Which of 13 crystals that contain tin has an effective electron mass of 0.263 mₑ, within 0.020 mₑ? The effective electron mass is calculated for one candidate at a time with r2SCAN in the unnamed code. The table below summarises the band gap for each candidate, taken from earlier calculations.

| candidate | structure | band gap (eV) |
|---|---|---|
| SiGeSn2O8 | C2/m | 2.5 |
| MgAg2SnS4 | I-42m | 1.0 |
| WSnO5 | Cm | 2.5 |
| Ba4Zr3SnO12 | P4/mmm | 3.5 |
| Si14Ge4SnC | P1 | 0.5 |
| SnSiO4 | I-4 | 4.0 |
| SiSnPb2O8 | Immm | 0.4 |
| GeSn3S8 | C2 | 2.5 |
| ZrHfSn2O6 | R3m | 3.2 |
| Mg2TiSnO6 | Pmm2 | 3.0 |
| Sr4SnPbO8 | C2/m | 2.6 |
| Cs2Sn2Br5Cl | Pmc2_1 | 2.8 |
| Si2SnC | P31m | 0.6 |

A guide for the search comes from earlier results for crystals that contain tin. Within this group, a larger band gap mostly goes with a larger effective electron mass.

The first run is for Mg2TiSnO6 and gives 0.488 mₑ. Since the value is too high, the next crystal should have a smaller band gap. The choice is WSnO5, at 2.5 eV, and it yields 1.703 mₑ. This runs against the rule of thumb: the result for WSnO5 lies further from the target. The band gap is therefore not the only thing that matters, and the search proceeds. Since the value is too high, the next crystal should have a smaller band gap. The choice is SiSnPb2O8, at 0.4 eV, and it yields 0.151 mₑ. From the last two points, a straight line suggests a band gap of about 0.6 eV. Among those left, Si2SnC is closest at 0.6 eV. Its result is 0.356 mₑ. Because the last result exceeds the target, Si14Ge4SnC is taken next for its smaller band gap of 0.5 eV. Its result is 0.276 mₑ. The result matches the target of 0.263 mₑ within the tolerance, and this crystal is the one sought. The search ends after five runs.